## GaN (wurtzite): finding the biaxial strain in the (11-20) plane that gives a chosen volume per atom

I looked for the biaxial strain in the (11-20) plane at which GaN (wurtzite) has a volume per atom of 11.51 Å³, allowing 0.03 Å³ either way, and used PBEsol in VASP 6.6.1 for every run. The settings are limited to -1.6, -0.8, 0, +0.8 and +1.6 %, so any run has to use one of them.

I began with a run at -1.6 % and got 11.12 Å³. The current value is too low. Stretching a crystal usually gives it more volume, so I chose -0.8 % as the next setting. It gave 11.24 Å³. A straight line through the last two runs reaches the target at about +1.00 %. The nearest setting available is +0.8 %, and it gave 11.49 Å³. Since this lies within the tolerance, no further runs were needed. The search took three runs in total.